CdCu2SnSe4 (I-42m): the pressure needed for a target volume per atom

The aim is the pressure at which the volume per atom of CdCu2SnSe4 (I-42m) comes to 24.00 Å³, within 0.10 Å³. The runs use PET-OMat-S in UPET. Calculations are available only at 0, 1, 2 and 4 GPa.

At 0 GPa, the first run yields 25.33 Å³.

So far the result is too high. Because pressure lowers the volume per atom, the search moves to 1 GPa. The result there is 24.87 Å³.

Drawing a straight line through the last two points puts the target near 2.9 GPa. At 2 GPa, the nearest available setting, the value is 24.46 Å³.

By a linear estimate the target lies at about 3.1 GPa. The run at 4 GPa, the nearest setting, gives 23.75 Å³.

No available setting reaches 24.00 Å³ within tolerance. The target lies between the results for 2 GPa and 4 GPa, and 4 GPa is the closer, at 23.75 Å³. A linear estimate places the target at about 3.3 GPa.